# Screening crystals that contain nitrogen for a target density of states near the Fermi level

Among 13 crystals that contain nitrogen, which reaches a density of states near the Fermi level of 0.646 states/eV per atom to within 0.020 states/eV per atom? GPAW calculations with revPBE, one candidate at a time, will tell. Previous calculations provide the mean nearest-neighbour distance for each candidate, shown in the table.

\begin{tabular}{lr}
\hline
candidate & mean nearest-neighbour distance (Å) \\
\hline
HfTaCN (P3m1) & 2.245 \\
Hf4CN3 (Pm-3m) & 2.297 \\
ZrN (rock salt) & 2.300 \\
TiTaCN (P3m1) & 2.182 \\
ZrTi3N4 (Pm-3m) & 2.188 \\
Ti2CN (P4/mmm) & 2.156 \\
TaMoN (P3m1) & 2.151 \\
TaVN (P3m1) & 2.087 \\
TaMoCN (P3m1) & 2.188 \\
TiTaN2 (P4/mmm) & 2.175 \\
VN (rock salt) & 2.075 \\
TaN (WC type) & 2.245 \\
ZrTaCN (P3m1) & 2.250 \\
\hline
\end{tabular}

Earlier results for crystals that contain nitrogen show that those with a larger mean nearest-neighbour distance mostly have a lower density of states near the Fermi level. This guides the choice of candidates.

The calculation for TiTaCN, the first candidate, yields 0.283 states/eV per atom. Too low, so next comes a crystal with a smaller mean nearest-neighbour distance: VN, at 2.075 Å. It gives 0.877 states/eV per atom. Too high, so next comes a crystal with a larger mean nearest-neighbour distance: TaMoN, at 2.151 Å. It gives 0.655 states/eV per atom. That is the crystal sought. Search complete after three runs.